At which pressure does the change in volume per atom of Si4GeC3 (Pmm2) reach -2.49 %, within 0.30 %? Calculations with LDA in SIESTA 5.4.2 can answer this. Runs were possible at a fixed set of settings only. These were 2, 4, 6 and 8 GPa.

The search begins at 8 GPa, with a result of -8.35 %. A value that is too low at an end of the range leaves just one direction to go. So the search moves to 6 GPa. This run gives -6.64 %. A linear estimate puts the target at roughly 1.1 GPa. We try 2 GPa, the nearest setting, and get -2.57 %. The result at 2 GPa, -2.57 %, is within range of -2.49 %. So 2 GPa is the answer, after three runs.

The table below lists every run described above, in the order they were made.

```
pressure (GPa)  change in volume (%)
8                              -8.35
6                              -6.64
2                              -2.57
```